The question is at which pressure the minimum direct gap of TiSi2O6 (C222) reaches 4.225 eV, within 0.010 eV. I answered it with PBE calculations in CP2K. Keep in mind that runs are only possible at 0, 3, 6 and 12 GPa, so the answer has to be one of those settings.

I started at 0 GPa and got 4.073 eV. Since the first run used an extreme setting and its value was too low, the search can only move one way from there. The next run, with 6 GPa, gave 4.309 eV. Going by a straight line through the previous two points, the target should be near 3.9 GPa. At 3 GPa, the nearest setting on offer, the result is 4.225 eV. The search ends at 3 GPa, with 4.225 eV against 4.225 eV, after three runs in total.